## Finding the strain along [001] under uniaxial stress that gives BaZr2PbO6 (Pmm2) a target density

The task is to find the strain along [001] under uniaxial stress that gives BaZr2PbO6 (Pmm2) a density of 7.043 g/cm³, to within 0.005 g/cm³. The runs use PBEsol in Quantum ESPRESSO. Calculations are available only at the following settings: -1.6, -0.8, 0, +0.8 and +1.6 %.

The first run, at 0 %, gives 7.098 g/cm³. So far the result is too high. It is known that stretching a crystal usually lowers its density. The search therefore continues with +0.8 % and obtains 7.072 g/cm³.

From the last two runs, a linear estimate gives about +1.69 %. The closest available setting, +1.6 %, yields 7.046 g/cm³. With this value inside the tolerance, no further runs are needed.